### Progress on finding a wanted Young's modulus among crystals that contain indium

Which of 11 crystals that contain indium has a Young's modulus of 20 GPa, within 5 GPa? We calculate the Young's modulus one candidate at a time with SevenNet-0+D3(BJ) in SevenNet.

The candidates and their mean nearest-neighbour distances, known from earlier calculations, appear in the table.

\begin{tabular}{lr}
\hline
candidate & mean nearest-neighbour distance (Å) \\
\hline
In4Se3S3 (P2/m) & 2.61 \\
ScIn3O6 (P-3m1) & 2.13 \\
GaInTeSe (R3m) & 2.63 \\
In5As4P (R3m) & 2.61 \\
YScInN3 (P3m1) & 2.31 \\
Al2GaInO6 (Cm) & 1.86 \\
MgIn4CdO8 (F-43m) & 2.14 \\
GaIn4Sb3As2 (Cm) & 2.66 \\
GaInTe2 (P-6m2) & 2.69 \\
Al2InAs3 (Imm2) & 2.48 \\
Al2InAs2P (Cm) & 2.42 \\
\hline
\end{tabular}

For crystals that contain indium, earlier results show that the Young's modulus mostly falls as the mean nearest-neighbour distance rises, with a larger mean nearest-neighbour distance giving a lower Young's modulus. This steers the search.

Our first calculation, for In5As4P, yields a Young's modulus of 55 GPa. Too high. We therefore turn to GaInTe2, whose mean nearest-neighbour distance is larger at 2.69 Å, and obtain 23 GPa. This is the crystal in question, and the search ends after two runs.